## Finding a crystal with a set maximum atomic spin moment among crystals that contain aluminium

We have 12 crystals that contain aluminium and want one with a maximum atomic spin moment of 6.6 μB, allowing 0.2 μB. Calculations with PBE+U in VASP 6.6.1 are made for one candidate at a time. Below is the volume per atom of each candidate, taken from earlier calculations.

```
candidate    structure  volume per atom (Å³)
ScAl2Fe2O7        C2/c                 12.96
Eu3AlSb3          Cmce                 33.92
Eu2AlIr4Si4       Cmcm                 18.81
Gd5Al2Ru3        I2_13                 23.02
GdAlRh            Pnma                 19.73
Sr2MnAlO5         Ima2                 13.16
Mn4ZnAlO8        F-43m                 11.15
AlCo2O4           Imma                  9.69
Mn2AlF9           C2/c                 14.69
GdAl10Ru2         Cmcm                 16.47
V2Al2In2O9        Pbam                 12.14
Al4FeO7           Cmcm                 11.82
```

We let earlier results for crystals that contain aluminium guide the choice. In those, a larger volume per atom mostly came with a larger maximum atomic spin moment.

The first candidate is Mn2AlF9, and its maximum atomic spin moment comes out as 3.9 μB.

The value lies below the target. Moving to a larger volume per atom, we calculate GdAlRh, whose volume per atom is 19.73 Å³, and get 6.9 μB.

The last two results, joined by a straight line, reach the target at a volume per atom of roughly 19.23 Å³. Eu2AlIr4Si4, with 18.81 Å³, is the nearest candidate left, and its result is 6.7 μB.

This crystal meets the requirement, which completes the search.